At which biaxial strain in the (001) plane does the mean nearest-neighbour distance of NiAg2Sn (Pmm2) come to 2.7369 Å, to within 0.0020 Å? This question is addressed through PBEsol calculations carried out in VASP. It should be noted that results can be obtained only at 0, +1.5, +3 and +4.5 %.

The initial run was made at 0 % and produced 2.7597 Å. The first run used the setting at one end of the range, and its value came out too high. That leaves only the settings on one side, so +3 % is tried next. It gives 2.7376 Å. The search is therefore complete, having required two runs in total.